The following runs, performed with PBE+D3(BJ) in GPAW 26.7.0, seek the strain along [11-20] under uniaxial stress that brings the minimum direct gap of MoSe2 (P6_3/mmc) to 1.46 eV, with a tolerance of 0.01 eV. Calculations are available only at the following settings: -1.5, -0.75, 0, +0.75 and +1.5 %.

A first calculation at 0 % returns 1.44 eV.

This is below the target. Since a single run does not show which direction to take, a second run is made at −1.5 %. It gives 1.50 eV.

The straight line defined by the last two runs meets the target at approximately −0.50 %. The next run is therefore made at −0.75 %, the nearest available setting, giving 1.47 eV.

The deviation from the target is within the tolerance, and the search stops here.